The in-plane stress of Si3N4 (P31c) is to be brought to 6.619 GPa, within 0.700 GPa. The required biaxial strain in the (0001) plane is found by runs with PBE, done in VASP 6.6.1. Available settings: -1.5, -0.75, +0.75 and +1.5 %. No other settings can be run.

The first run is made at −0.75 %. It gives −3.584 GPa. The present value is too low. The side to search is set by a known relation: more stretching needs more tensile stress. Accordingly +0.75 % is used. It yields 3.507 GPa. The last two runs are joined by a straight line. It meets the target at about +1.41 %. At +1.5 %, the nearest setting, 6.881 GPa is found. The result is close enough to 6.619 GPa, and the search is complete.